The task in this entry is to find the biaxial strain in its plane at which the film height of GaAsTeSe2 (single layer) comes to 6.20 Å, with a tolerance of 0.02 Å. I use PBEsol in VASP 6.6.1. For this question I am restricted to runs at 0, +1.5, +3 and +4.5 %.

The first run, at 0 %, gives 6.41 Å. I began at an extreme setting, and the value came out too high. That leaves the settings on a single side, and of these I take +1.5 % next. The result is 6.30 Å. From the last two runs, a straight line points to about +2.9 %. At +3 %, the nearest available setting, the result is 6.20 Å. The result falls inside the tolerance, and I stop the search at this point.